**Finding a suitable Young's modulus among crystals that contain niobium**

We have 12 crystals that contain niobium and want one with a Young's modulus of 358.08 GPa, within 10.00 GPa. The Young's modulus is calculated for one candidate at a time, with PET-OMat-S using UPET.

The following table shows the volume per atom of the candidates, as found in earlier calculations.

```
candidate          volume per atom (Å³)
Zr2HfNbW4Si8 (Pm)                15.594
NbCo6Mo (P4/mmm)                 11.789
Nb2Ru3N5 (R-3m)                  10.218
Ta3Nb3PN5 (C2)                   11.910
Ta2Nb3MoC6 (P3m1)                11.201
Zr3Hf2NbN6 (P3m1)                11.770
Ti2NbRu3 (P4/mmm)                15.085
TiTaNbSi6 (P2)                   14.566
YNbPd (I4mm)                     20.887
Ti2Nb3N5 (I4/mmm)                10.527
HfNbAlC (P-3m1)                  15.754
Nb4FeS8 (F-43m)                  19.585
```

Earlier results for crystals that contain niobium show that those with a larger volume per atom mostly have a lower Young's modulus, and this guides the choice of candidates.

We begin with Zr2HfNbW4Si8. Its Young's modulus comes out as 229.99 GPa. That is too low, so the next candidate should have a smaller volume per atom: Zr3Hf2NbN6, at 11.770 Å³. It gives 353.46 GPa. With this result the search ends: this crystal is the one that was looked for.